Which of 9 films with (100) faces has an ionisation energy of 8.300 eV, within 0.100 eV? Candidates are calculated one at a time with PBE0@PBE in GPAW 26.7.0. Crystal structures come from a prior relaxation with PBEsol. Earlier calculations give the band gap of each candidate:

```
candidate,crystal structure,film,band gap (eV)
GaPO4(100),I-4,9.9 Å,5.95
GaAl3N4(100),Pmn2_1,4.7 Å,3.80
K2S3(100),Cmc2_1,7.1 Å,3.52
GaAlN2(100),P-4m2,4.7 Å,3.34
HfO2(100),P4_2/nmc,3.6 Å,6.31
MgSiN2(100),Pna2_1,10.6 Å,4.24
ZnCd2SeS2(100),I-4m2,8.1 Å,3.19
Pb5Te2Se3(100),C2/m,6.4 Å,2.04
RbAsC2N2(100),–,"9 Å, As at the surface",3.89
```

For films with (100) faces, the ionisation energy is mostly higher where the band gap is larger, according to earlier results. The next candidate is chosen on this basis. Run 1: Pb5Te2Se3(100), giving 5.439 eV. Next, with a larger band gap: MgSiN2(100) (4.24 eV), giving 6.111 eV. Too low. A candidate with a larger band gap is next, GaPO4(100) (5.95 eV), which gives 10.268 eV. The search ended without a match. Based on the results so far and the search rule, the wanted crystal should have a band gap between 4.24 eV and 5.95 eV, but no untried candidate falls in that range. The closest result was that of GaPO4(100), at 10.268 eV.